## Pressure and the lattice parameter a of ZrTiGe2O6 (Pmm2)

At which pressure does the lattice parameter a of ZrTiGe2O6 (Pmm2) reach 3.8120 Å, within 0.0050 Å? Calculations with PBEsol in GPAW 26.7.0 answer this question. Calculations can only be run at 0, 3, 6 and 12 GPa.

With the first setting, 0 GPa, the value is 3.8503 Å. So far the value is too high. Since pressure usually shortens the lattice parameters, the next setting lies on the side that corrects this, and 6 GPa gives 3.8093 Å.

This lies within the tolerance, and the search ends here. Between the runs, interpolation gives about 5.60 GPa for exactly 3.8120 Å.